Consider Li3NbS4 (P-43m). Calculations with PBEsol in VASP are used to find the share of Li replaced by Ag at which its density equals 1.917 g/cm³, to within 0.100 g/cm³. In this exercise the calculations can be carried out only at the settings 0, 33.3, 66.7 and 100 %, so the answer must be chosen from among these values.

We begin at 100 % and obtain 4.337 g/cm³. The value from the first run, made at an extreme setting, is too high. Because no setting lies further out on that side, the search must turn toward the others, and the next run, with 33.3 %, gives 2.676 g/cm³. From a linear estimate through the last two runs, the target should lie near 3 %. The closest setting on offer is 0 %, which gives 1.850 g/cm³. The result is within the tolerance of the target, so we stop here, having made three runs.

The runs discussed so far are gathered here, listed in the order in which they were performed.

| share replaced (%) | density (g/cm³) |
|---|---|
| 100 | 4.337 |
| 33.3 | 2.676 |
| 0 | 1.850 |